### A search through crystals of four elements for a wanted value of minimum direct gap

The task is to find, among 8 crystals of four elements, one whose minimum direct gap is 2.229 eV to within 0.090 eV. Each candidate is calculated in turn with LDA in Elk. The crystal structures used here had been relaxed beforehand with PBE. For each candidate, the mean atomic mass is known in advance. It is listed here.

```
candidate    structure  mean atomic mass (u)
Ti3Pt3SiGe2       P3m1                100.24
Ba2ScNbO6        Fm-3m                 50.85
NaLiBrCl           R3m                 36.32
Ba2NbBiO6        Fm-3m                 67.25
YAlInN3           P3m1                 45.45
RbNaHI            P4mm                 59.09
GaHgS2Cl          P2/m                 73.98
LiSbTeSe          P3m1                 83.82
```

Since earlier results for crystals of four elements show the minimum direct gap mostly falling as the mean atomic mass rises, we choose candidates with this in mind. For the first candidate, RbNaHI, we obtain a minimum direct gap of 3.277 eV. We are above the target, so we move to GaHgS2Cl, with a higher mean atomic mass of 73.98 u. Its result is 0.709 eV. Drawing a straight line through the last two points, we expect the target near a mean atomic mass of 65.17 u. The closest remaining candidate is Ba2NbBiO6, at 67.25 u, which yields 2.228 eV. We have found the crystal we were looking for, which ends the search.